Determination of the thickness of a film with (110) faces at which GaN (zinc blende) reaches a target band gap

Objective: find the thickness of a film with (110) faces at which the band gap of GaN (zinc blende) reaches 1.555 eV within 0.001 eV. Each run is a PBEsol calculation in the unnamed plane-wave code. Runs are available only at the following settings: 4.9, 8.1, 11.3 and 14.6 Å.

The first run is made at 8.1 Å and gives 1.531 eV. Result too low. To establish the direction, the next run is at 14.6 Å: 1.555 eV. This is within the tolerance, and the search ends.